13 crystals that contain nitrogen are candidates. Target formation energy: -0.48 eV/atom, within 0.05 eV/atom. Each is calculated in turn with r2SCAN+rVV10+SOC in the unnamed plane-wave code. Mean nearest-neighbour distance for each candidate, from earlier calculations:

| candidate | structure | mean nearest-neighbour distance (Å) |
|---|---|---|
| Zr4CN3 | I4/mmm | 2.289 |
| YSc2Al2N5 | Imm2 | 2.134 |
| Hf3C2N | I4/mmm | 2.284 |
| YSc2In2N5 | Imm2 | 2.281 |
| WMoN2 | P3m1 | 1.979 |
| YSc2Ga2N5 | Imm2 | 2.174 |
| AlWN2 | P3m1 | 1.891 |
| Ti4CN3 | I4/mmm | 2.104 |
| TaWN2 | P3m1 | 1.962 |
| TaNbN2 | P-6 | 2.074 |
| Ti3C2N | I4/mmm | 2.134 |
| Zr3C2N | I4/mmm | 2.321 |
| Hf4CN3 | I4/mmm | 2.253 |

Among crystals that contain nitrogen, a larger mean nearest-neighbour distance has mostly gone with a lower formation energy in earlier results. The choice follows this. Beginning with YSc2Ga2N5, the result is -1.29 eV/atom. That is too low, so the next candidate has a smaller mean nearest-neighbour distance: TaWN2, with 1.962 Å. It gives -0.49 eV/atom. That meets the target. The search ends with this crystal after two runs.